This brief records a search among 11 films that contain gallium for an ionisation energy of 8.18 eV (tolerance 0.10 eV). Each candidate is calculated in turn with GPAW at the HSE06@PBE level. Prior to these calculations, all structures were relaxed using PBEsol.

The band gap of each candidate is known from earlier calculations and is listed below.

```
candidate         crystal structure    film  band gap (eV)
AlGaPN(010)                      Cm   8.7 Å           1.66
Ga2O3(001)                     C2/m  11.3 Å           2.85
GaInAsP(010)                     Pm   6.1 Å           1.09
Ga2SiGeO7(010)                   Cm   8.2 Å           4.64
BaLiGaP2(100)                 I-4m2   7.9 Å           0.68
GaIn2P3(100)                  I-4m2   8.1 Å           1.85
AlGaInN3(010)                    Cm   8.1 Å           2.26
GaAlAs2(11-20)                  R3m  16.0 Å           1.54
AlGa2As2P(11-20)               P3m1   7.9 Å           1.74
AlGa2P2N(100)                  Imm2   7.2 Å           1.29
Ga3AsP2(100)                   Imm2   5.8 Å           0.93
```

The selection is guided by a trend seen in earlier results for films that contain gallium: those with a larger band gap tend to have a higher ionisation energy. The search starts with GaInAsP(010), and the result is 5.53 eV. The result is too low, so a crystal with a larger band gap is taken next: AlGaInN3(010), with a band gap of 2.26 eV. It gives 6.26 eV. Since the value falls short of the target, the next candidate has a larger band gap. This is Ga2SiGeO7(010) (4.64 eV), which yields 9.07 eV. Since the value exceeds the target, the next candidate has a smaller band gap. This is Ga2O3(001) (2.85 eV), which yields 8.17 eV. This candidate satisfies the target within the tolerance, which completes the search after four runs.